At which biaxial strain in the (010) plane does HfTiN (Cmmm) have a volume per atom of 13.41 Å³? A deviation of up to 0.03 Å³ is accepted. The search uses PET-OMat-S calculations run in UPET. Calculations can be performed at -3, -2, -1 and 0 % and at no other setting.

The search starts at 0 %. The result is 13.95 Å³. The current value is too high. It is known that stretching a crystal usually gives it more volume. The next setting is chosen on that basis. The run uses -2 %. It gives 13.58 Å³. By a straight line through the last two points, the target lies near -2.9 %. -3 % is the nearest setting available. It yields 13.40 Å³. The tolerance is met. The search concludes with three runs in total.